## Setting the surface energy of Nb3Te4 (P6_3/m) by thickness of a film with (0001) faces

The aim is to find the thickness of a film with (0001) faces at which Nb3Te4 (P6_3/m) has a surface energy of 0.41 J/m² within 0.02 J/m², using PBE calculations in CP2K 2026.2. Runs are available only at 3.6, 5.5, 7.3 and 9.1 Å.

At 5.5 Å, the starting point, the result is 0.68 J/m². Too high, but one run gives no direction. A second run at 7.3 Å yields 0.78 J/m². The last step went the wrong way, so the next run is on the other side, at 3.6 Å. It gives 0.41 J/m². This is within the tolerance, and the search ends.

The following table gives every run in the sequence in which it was carried out.

```
thickness (Å)  surface energy (J/m²)
5.5                             0.68
7.3                             0.78
3.6                             0.41
```